Of 10 films with (010) faces, one was sought with an ionisation energy of 7.856 eV, within 0.100 eV. The ionisation energy was calculated candidate by candidate, using WC in SIESTA 5.4.2. The calculations started from structures already relaxed with PBE. Values of band gap from earlier calculations, one per candidate:

```
candidate,crystal structure,film,band gap (eV)
K2SiPbTe4(010),C2/m,8.4 Å,1.331
ZrHfO4(010),Cmmm,6.9 Å,3.517
BaAl2Si2(010),Pnma,8.5 Å,0.423
Bi4PClO4(010),C2/m,7.8 Å,1.002
YSc3Ga2In3N9(010),–,"7 Å, Ga at the surface",0.345
SiGeO4(010),Pc,21.4 Å,2.845
Ge2N2O(010),Cmc2_1,8.8 Å,1.520
Mg2ZnCdO4(010),Cm,8.4 Å,1.634
SiGe5(010),Imm2,"12.1 Å, H-capped",0.686
YSc3Al2In3N9(010),–,"7 Å, Al at the surface",0.753
```

Earlier results for films with (010) faces showed that those with a larger band gap mostly had a higher ionisation energy. This guided the choice of candidates. First candidate: YSc3Ga2In3N9(010). Its ionisation energy came out as 4.612 eV. Below target, so the search went to SiGeO4(010), whose band gap of 2.845 eV is larger. Result: 7.882 eV. With 7.882 eV, SiGeO4(010) was close enough to 7.856 eV. The search ended after two runs.